**Which of the crystals of space group P-42m that contain nitrogen reaches the wanted maximum zone-centre phonon frequency without LO shift?**

We search 15 crystals of space group P-42m that contain nitrogen for one with a maximum zone-centre phonon frequency without LO shift of 674.6 cm⁻¹, within 10.0 cm⁻¹, and calculate each candidate in turn with PET-OMat-S in UPET.

We start from the mean nearest-neighbour distance of each candidate, which earlier calculations provide. These values appear in the table below.

```
candidate   mean nearest-neighbour distance (Å)
Y2ScGaN4                                  2.113
B4As2PN                                   1.838
Co8BN                                     1.800
AlGa2AsN4                                 1.967
ScAl2InN4                                 1.985
ZnGa6SiN8                                 1.888
AlGa2BN4                                  1.756
In4As2PN                                  2.406
YAlGa2N4                                  1.991
Al2GaInN4                                 1.960
Al5Ga2InN8                                1.932
Co8GeN                                    2.076
Al4As2PN                                  2.166
ScAlGa2N4                                 1.959
YAl2InN4                                  2.014
```

The choice of candidates follows earlier results for crystals of space group P-42m that contain nitrogen, in which those with a larger mean nearest-neighbour distance mostly show a lower maximum zone-centre phonon frequency without LO shift. Our first calculation, for B4As2PN, yields 832.2 cm⁻¹. We need a lower result, so we take YAl2InN4, with a larger mean nearest-neighbour distance of 2.014 Å. The calculation gives 648.1 cm⁻¹. From the last two points, a straight line gave about 1.989 Å for the mean nearest-neighbour distance at the target. YAlGa2N4, with 1.991 Å, was nearest among those left and gave 678.3 cm⁻¹. That makes this crystal the one we want, and we stop here.